Finding the share of P replaced by As that sets the density of AlP (zinc blende)

Here the share of P replaced by As is varied until the density of AlP (zinc blende) lies within 0.070 g/cm³ of 3.055 g/cm³. Every run uses PET-OMAD-S and the program UPET. Runs are available at 0, 25, 50, 75 and 100 % only, so the answer must be sought among these settings.

The first run, at 100 %, gives 3.695 g/cm³. The opening run, at an extreme setting, gave too high a value. That leaves settings on a single side. Next is 75 %, with a result of 3.393 g/cm³. The straight line through the last pair of points crosses the target at about 47 %, so the next run is at 50 %, the nearest setting. It yields 3.068 g/cm³. The value is now close enough to 3.055 g/cm³, and no further runs are needed.

The table that follows lists each run in turn, in the order in which it was made.

| share replaced (%) | density (g/cm³) |
|---|---|
| 100 | 3.695 |
| 75 | 3.393 |
| 50 | 3.068 |